Ni2AsP (P-6m2): solving for the biaxial strain in the (0001) plane that yields a given maximum zone-centre phonon frequency without LO shift

The question here is at which biaxial strain in the (0001) plane the maximum zone-centre phonon frequency without LO shift of Ni2AsP (P-6m2) reaches 331.32 cm⁻¹, within 1.00 cm⁻¹. We answer it with PBEsol calculations in VASP 6.6.1. The set of settings that can be run is fixed to 0, +1, +2 and +3 %.

Running at 0 % first, we obtain 312.60 cm⁻¹. With the first run at the end of the range already too low, every remaining candidate lies on one side. The workflow picks +1 % and obtains 321.43 cm⁻¹. From the last two runs, a linear estimate lands at about +2.1 %. The closest setting we have is +2 %. There the value is 330.96 cm⁻¹. This meets the target within the tolerance. The search took three runs in total.